Finding the biaxial strain in the (001) plane that gives ScZn2CuSe4 (I-42m) a chosen band gap

What biaxial strain in the (001) plane gives ScZn2CuSe4 (I-42m) a band gap of 1.238 eV, within 0.008 eV? optB86b-vdW calculations in VASP 6.6.1 provide the answer. The choice is limited to -3, -2, -1 and 0 %, since runs are possible only there.

The search starts at −2 %, which gives 1.261 eV.

Too high, but a single run gives no direction. A second run at −3 % gives 1.220 eV.

The target of 1.238 eV falls between the results for the adjacent settings −3 % and −2 %, and neither is within the tolerance. Interpolation gives about −2.6 %. Of the settings available, −3 % is closest, with 1.220 eV.